At which strain along [010] under uniaxial stress does the uniaxial stress of ScNbFe2Mo2 (Imm2) come to -1.19 GPa, within 0.20 GPa? I tried to answer this with PBEsol calculations in GPAW 26.7.0. I could only run the calculations at -1, -0.5, +0.5 and +1 %, so the answer has to come from those settings.

At +1 %, the result is 2.44 GPa.

So far the value was too high. It is well established that more stretching needs more tensile stress, so the next setting to try was +0.5 %, and it gave 1.22 GPa.

A straight line through the last two runs reaches the target at about -0.49 %. The nearest setting available is -0.5 %, and it gives -1.22 GPa.

That is close enough to the target of -1.19 GPa, so the search ends after three runs.